### Crystals of space group P3m1 that contain sulfur screened for a given minimum direct gap

Sought is a crystal among 13 crystals of space group P3m1 that contain sulfur whose minimum direct gap is 1.64 eV (within 0.10 eV). Candidates are calculated one after the other with PBE0, using VASP. Prior to these calculations, the structures were relaxed with PBEsol. The table below gives the known mean atomic mass of every candidate.

| candidate | mean atomic mass (u) |
|---|---|
| Hg4TeSeS2 | 134.13 |
| Zn2TeS | 72.60 |
| MgCdSeS | 61.94 |
| Cd4TeSeS2 | 90.04 |
| Mg4TeSeS2 | 45.99 |
| ZnCdSeS | 72.21 |
| CdHgS2 | 94.28 |
| CdZnS2 | 60.48 |
| Cd2TeS | 96.12 |
| LuCuS2 | 75.66 |
| Sc2CS | 33.50 |
| Cd2Hg2SeS3 | 100.14 |
| CdHgTeS | 118.16 |

Previous calculations on crystals of space group P3m1 that contain sulfur mostly show a smaller minimum direct gap for those with a higher mean atomic mass. The search was guided accordingly.

The search is started with Cd2Hg2SeS3. Its minimum direct gap is found to be 1.41 eV.

Since the value is too low, a lower mean atomic mass is looked for. CdHgS2 (94.28 u) is chosen and gives 1.93 eV.

With the result above the target, Cd2TeS is calculated next, as its mean atomic mass of 96.12 u is higher. This yields 1.57 eV.

The target of 1.64 eV is met within the tolerance, so this crystal is the one that was looked for.